The question addressed was which of 14 crystals of space group P2_1/c would have a density of 4.618 g/cm³ with a tolerance of 0.200 g/cm³. Calculations with PBE in CP2K were performed on one candidate at a time. Values of the mean atomic mass, already known for every candidate, are given in the table below.

| candidate | mean atomic mass (u) |
|---|---|
| TcO2 | 43.0 |
| RuAs4 | 80.2 |
| SnPS3 | 49.2 |
| PdBi | 157.7 |
| NiPtAs4 | 92.2 |
| CaLa2HfO6 | 59.2 |
| CuF2 | 33.8 |
| Sn2O3 | 57.1 |
| Sr2ZnWO6 | 52.0 |
| Ge2O3 | 38.7 |
| La2MgTiO6 | 44.6 |
| RuSb4 | 117.6 |
| CaBHO3 | 16.6 |
| RuP4 | 45.0 |

Earlier work on crystals of space group P2_1/c had shown a general tendency for a higher mean atomic mass to accompany a higher density, and the search followed this tendency.

For Sr2ZnWO6, the first candidate, the calculated density was 6.672 g/cm³.

The value lay above the target, so the search moved to a lower mean atomic mass. For CaBHO3, with 16.6 u, the calculation gave 2.503 g/cm³.

By a linear estimate from the two latest results, the target corresponds to a mean atomic mass of about 34.6 u. The closest remaining candidate, CuF2 at 33.8 u, yielded 4.578 g/cm³.

With this result the search was complete, as the crystal met the target.